# Selecting from crystals that contain selenium by their densities

The search concerns 10 crystals that contain selenium, and the goal is a density of 4.1 g/cm³, within 0.1 g/cm³. With PBE in VASP, the candidates are calculated one at a time. For every candidate the mean atomic mass is known in advance. The values are given below.

| candidate | mean atomic mass (u) |
|---|---|
| Zr3PdSe4 (I-43m) | 87.0 |
| CdHg3Se4 (P-43m) | 128.8 |
| Zn2CdSeS2 (Cmc2_1) | 64.4 |
| GaCuSe2 (P-4m2) | 72.8 |
| Sn2TeSe (R-3m) | 111.0 |
| Sc5SbSe2 (P6/mmm) | 63.1 |
| HgSe2 (P6/mmm) | 119.5 |
| Ga2SeS3 (C2/m) | 52.4 |
| NaSe3 (Cu3Au type) | 65.0 |
| Zn3SeS2 (I-4m2) | 56.5 |

Within crystals that contain selenium, earlier results show the density mostly rising as the mean atomic mass does, so that a higher mean atomic mass points to a higher density. This guides the selection.

The search starts with Sn2TeSe. Its density is 6.1 g/cm³. The result lies above the target. The next candidate therefore has a lower mean atomic mass, namely GaCuSe2 at 72.8 u, and gives 5.3 g/cm³. This is too high, so a crystal with a lower mean atomic mass comes next: Ga2SeS3, with 52.4 u. It gives 4.1 g/cm³. The crystal sought is therefore this one, found within the tolerance of the target after three runs.